At which biaxial strain in the (001) plane does the mean nearest-neighbour distance of Si (diamond) reach 2.3496 Å, within 0.0009 Å? We answer this with calculations using PBEsol in Quantum ESPRESSO. For this question, the runs are limited to -1, -0.5, 0, +0.5 and +1 %. Other settings cannot be computed here.

The calculation at 0 % comes first and gives 2.3522 Å.

The value so far is too high. Since stretching a crystal usually moves its atoms apart, the next run uses -0.5 %, and it gives 2.3475 Å. Neither -0.5 % nor 0 % gets within the tolerance, even though the target of 2.3496 Å lies between their results and no setting lies between them. We take -0.5 % as the closest, with 2.3475 Å. For a rough idea, a straight line between the two results meets the target at about -0.28 %.